# Tuning the volume per atom of PbTiO3 (cubic perovskite) by pressure

We ask at which pressure the volume per atom of PbTiO3 (cubic perovskite) reaches 12.011 Å³, within 0.020 Å³, and answer with PBE calculations in VASP 6.6.1. Runs are available at 0, 2.5, 5 and 7.5 GPa and at no other setting.

We start at 0 GPa and obtain 12.502 Å³.

With the value too high, the study turns to the side that the physics favours, because pressure lowers the volume per atom. It runs 5 GPa and obtains 12.165 Å³.

The last two runs define a straight line that hits the target at about 7.3 GPa. We calculate at the nearest available setting, 7.5 GPa, which gives 12.014 Å³.

With this the search reaches 12.011 Å³ within the tolerance and stops.